I looked for the share of S replaced by Se at which the band gap of SiS2 (single layer) hits 2.96 eV (tolerance 0.04 eV), using PBE in the unnamed plane-wave code. Runs are only available at 0, 12.5, 50, 75 and 100 %.

A first run at 12.5 % gives 3.18 eV. Too high. With one point the direction is unclear, so a second run at 0 % gives 3.44 eV. The step went the wrong way. At 50 %, on the other side, I get 2.97 eV. That is close enough, so the search stops after three runs.